We look among 11 sheets that contain copper for one with an electron affinity of 4.509 eV, within 0.100 eV. The electron affinity is calculated with PBEsol in VASP 6.6.1, one candidate after another.

As a starting point, earlier calculations supply the mean nearest-neighbour distance of each candidate, summarised below.

```
candidate  mean nearest-neighbour distance (Å)
CuCl                                    2.3386
CuBiCl4                                 2.5862
CuF2                                    1.9064
CuBr                                    2.4420
CuCl2                                   2.2588
CuSbBr4                                 2.6939
Cu2TeS4                                 2.3432
CuTe2Br                                 2.4689
CuI                                     2.5627
CuTe2I                                  2.5385
CuTe2Cl                                 2.4013
```

For sheets that contain copper, earlier results indicate that the electron affinity is mostly smaller where the mean nearest-neighbour distance is larger. The choice of candidates follows this trend.

We begin with CuI, whose electron affinity comes out at 2.581 eV. We are below the target, so a crystal with a smaller mean nearest-neighbour distance comes next. For CuCl2, with 2.2588 Å, the value is 6.347 eV. The linear estimate from the last two results is a mean nearest-neighbour distance of about 2.4071 Å. Among the remaining crystals, CuTe2Cl, with 2.4013 Å, is nearest, and its value is 4.152 eV. Drawing a straight line through the last two results, we expect the target near a mean nearest-neighbour distance of 2.3781 Å. The closest remaining candidate is Cu2TeS4 (2.3432 Å), which yields 5.217 eV. Here the search stops with no hit. The rule behind the search, applied to the results gathered so far, calls for a mean nearest-neighbour distance between 2.3432 Å and 2.4013 Å. No candidate left untried lies between these bounds. The best result obtained is still that of CuTe2Cl, which gave 4.152 eV.